This search goes through 9 crystals of space group I-42d to find one with an effective electron mass of 0.35 mₑ within 0.01 mₑ. Candidates are calculated one by one using PBE in the unnamed code. We start from the band gap of each candidate, which earlier calculations provide. The table shows the values.

```
candidate  band gap (eV)
GaCuS2              0.65
ZnSnP2              0.68
AlCuSe2             0.84
GeSn2N4             0.34
ZnSiP2              1.35
BeSnP2              0.91
Si2PbN4             0.80
AlAgSe2             1.10
Hf2GeN4             1.71
```

For crystals of space group I-42d, earlier results suggest that the band gap and the effective electron mass rise together: a larger band gap mostly means a larger effective electron mass. The choice of candidate follows this rule. We start with Hf2GeN4, which gives 0.57 mₑ. To bring the result down, we choose AlAgSe2, whose band gap of 1.10 eV is smaller. Its result is 0.13 mₑ. A straight line through the last two results puts the target at a band gap of about 1.41 eV. Among the remaining candidates, ZnSiP2 comes nearest (1.35 eV), and it gives 0.36 mₑ. That matches the target within the tolerance, and the search ends with this crystal.